We want the thickness of a film with (100) faces at which GeO2 (rutile) has a mean nearest-neighbour distance of 1.8094 Å, give or take 0.0030 Å. The runs below use r2SCAN in the unnamed code. The choice is limited to 4.4, 8.9, 13.3 and 17.7 Å, so any answer has to be one of those.

I started at 8.9 Å, which gives 1.8434 Å.

Too high, but a single run doesn't show the trend. A second run at 4.4 Å gives 1.8097 Å.

That is within the tolerance, so the search stops here.